We want to know at which share of Mo replaced by Fe the maximum gap near the Fermi level of MoS2 (sheet) comes to 1.9 eV, allowing 0.1 eV either way. PW91 calculations in SIESTA 5.4.2 will tell us. For the geometry, we used structures that had already been relaxed with LDA. The available runs cover 0, 8.33, 14.29 and 25 %, and no other settings.

The first run, at 25 %, gives 0.5 eV. Our first run sat at the end of the range of settings, and its value came out too low. Only settings on one side remain, so we try 14.29 % next, which gives 0.6 eV. We are closer now, but still short of the target. Going further to 8.33 % gives 0.7 eV. The last step went the right way but not far enough, so we go on to 0 %. It gives 1.9 eV. That meets the target of 1.9 eV within the tolerance, and the search ends.